At what strain along [001] under uniaxial stress does the minimum direct gap of HfO2 (P4_2/nmc) come to 4.828 eV, within 0.010 eV? To find out, calculations were run with PBEsol in CP2K 2026.2. Calculations are available only at the settings -1.5, 0, +1.5 and +3 %.

The search begins at +3 %, where the result is 4.883 eV.

First run: extreme setting, value too high. Only the settings on one side remain, so 0 % comes next. Result: 4.821 eV.

The result falls within the tolerance, which ends the search after two runs.